### Which of the point defects in crystals that contain zirconium reaches a chosen defect formation energy

This section searches 11 point defects in crystals that contain zirconium for a defect formation energy of 7.87 eV, with a tolerance of 0.30 eV. We compute the defect formation energy of one candidate after another with PET-MAD-S 1.6+D3(BJ) in UPET 0.3.1. For each candidate, the outward shift of the neighbours is already known from previous calculations. The table collects these values.

```
candidate	crystal structure	defect	mean outward shift of neighbours (Å)
Zr2Sn2Se5S3	Cm	S-on-Se antisite (site 1 of 5), cell of 24 atoms	-0.014
Zr2HfS6	P-3m1	Zr vacancy, cell of 35 atoms	0.289
Mg2ZrTiS6	R3	Mg-on-Zr antisite, cell of 40 atoms	0.008
ZrHf2Se3S3	P3m1	Zr-on-Hf antisite (site 1 of 2), cell of 36 atoms	0.019
ScZrAgSe4	Imma	Sc vacancy, cell of 27 atoms	0.004
ZrTiPb2O6	P4mm	Pb vacancy, cell of 29 atoms	0.288
Zr2Se3S	Cm	Se-on-S antisite, cell of 36 atoms	0.027
ZrHf3Se2S6	Cm	S-on-Se antisite (site 2 of 2), cell of 24 atoms	-0.024
ZrSnSe4	P-3m1	Se vacancy (next to 3 Sn), cell of 23 atoms	0.047
ZrSeS	C2/m	S-on-Se antisite, cell of 36 atoms	-0.028
Zr2SeS3	P3m1	Se-on-S antisite (site 3 of 3), cell of 54 atoms	0.031
```

The choice of candidates draws on earlier results for point defects in crystals that contain zirconium: within this group, a higher defect formation energy mostly accompanies a larger outward shift of the neighbours. A first calculation, for the S-on-Se antisite in ZrSeS, returns −0.46 eV. Too low a value calls for a larger outward shift of the neighbours. With 0.288 Å, the Pb vacancy in ZrTiPb2O6 fits, and its calculation yields 4.68 eV. We are below the target and move to the Zr vacancy in Zr2HfS6, whose outward shift of the neighbours of 0.289 Å is larger. This gives 7.85 eV. The Zr vacancy in Zr2HfS6 meets the target with 7.85 eV, after three runs.